What pressure brings the lattice parameter a of LaCeRu4 (F-43m) to a target value

The question is at which pressure the lattice parameter a of LaCeRu4 (F-43m) reaches 7.3732 Å, within 0.0100 Å. I answered it with calculations using PBEsol in GPAW 26.7.0. Runs were only possible at 0, 4, 8, 12 and 16 GPa, so the answer is limited to those points.

I began at 0 GPa and got 7.5263 Å. The value so far is too high. Since pressure usually shortens the lattice parameters, the next setting to try is 8 GPa, which gave 7.4210 Å. From a linear estimate through the last two runs, the target should be near 11.6 GPa. The closest available setting, 12 GPa, gives 7.3752 Å. That is within tolerance of the target, so the search stops here.

For reference, this table lists every run from the steps above, in order.

```
pressure (GPa)   a (Å)
0               7.5263
8               7.4210
12              7.3752
```